Tuning the density of Ni2Pt2Si3Ge (Pm) by varying the strain along [100] under uniaxial stress

We look for the strain along [100] under uniaxial stress that brings the density of Ni2Pt2Si3Ge (Pm) to 9.73 g/cm³, with a tolerance of 0.01 g/cm³, using PBE calculations in VASP. The runs are restricted to -2, -1, 0, +1 and +2 %, and no other settings can be used.

Starting at 0 %, we obtain 9.76 g/cm³. Our value is too high. It is known that stretching a crystal usually lowers its density, so the search continues with +2 %. This gives 9.70 g/cm³.

A straight line through the last two runs reaches the target at about +1.0 %. The nearest available setting is +1 %, which gives 9.73 g/cm³. This result is close enough to the target, so no further runs are needed.